Using GPAW with PBEsol, ionisation energy is calculated candidate by candidate to find which of 11 films with (010) faces reaches 4.999 eV within 0.100 eV.

As a starting point, the table below gives the band gap of each candidate from earlier calculations.

```
candidate	crystal structure	film	band gap (eV)
SiO2(010)	Pna2_1	14.1 Å	3.9
Na2ZnSnO4(010)	C2/m	4.7 Å	0.2
Si4GeSn(010)	Cm	4.0 Å, H-capped	2.0
CsI3(010)	Pnma	17.0 Å	1.8
HfTiO4(010)	P2_12_12	5.1 Å	3.0
Pb3TeSe2(010)	P2_1/m	6.6 Å	0.5
CdAs(010)	Pbca	7.8 Å	0.7
YNbO4(010)	C2/c	5.5 Å	4.0
In3SbAsP(010)	Imm2	4.4 Å	1.0
GeSnS2(010)	Cm	3.9 Å	1.1
Ag2Te(010)	P2_1/c	4.4 Å	0.2
```

Among films with (010) faces, a larger band gap has mostly gone with a higher ionisation energy in earlier results. The choice of candidates follows this trend.

We begin with In3SbAsP(010), obtaining 4.821 eV. A larger band gap is needed, and GeSnS2(010) (1.1 eV) is calculated next, returning 4.903 eV. At 4.903 eV, the value for GeSnS2(010) satisfies the target.